This search looks for the biaxial strain in the (110) plane at which the volume per atom of HfTiCu2Ge2 (I4mm) comes to 15.94 Å³, within 0.04 Å³. Each run uses SevenNet-0 in SevenNet 0.13.0. Only the values 0, +1.2, +2.4 and +3.6 % can be sampled in the calculations.

We start at 0 %. The result is 15.74 Å³.
The value so far is too low. We know that stretching a crystal usually gives it more volume. The next run therefore used +1.2 %. It gave 15.96 Å³.
The result is within the tolerance, so the search stops. In total we made two runs.
Interpolation between the runs gives about +1.09 % for a value of exactly 15.94 Å³.